### Finding the strain along [1-100] under uniaxial stress that gives BN (P6_3/mmc) the wanted volume per atom

The question was which strain along [1-100] under uniaxial stress brings the volume per atom of BN (P6_3/mmc) to 8.952 Å³, give or take 0.010 Å³. I answered it with rev-vdW-DF2 runs in VASP 6.6.1. We can only run it at 0, +1.2, +2.4 and +3.6 %.

First I tried 0 %. The result was 8.873 Å³.

So far the value is too low. Since stretching a crystal usually gives it more volume, the next setting should be +1.2 %. It gives 8.954 Å³.

This lies within the tolerance of the target. The search took two runs.

Interpolating between runs, exactly 8.952 Å³ would be reached at about +1.17 %.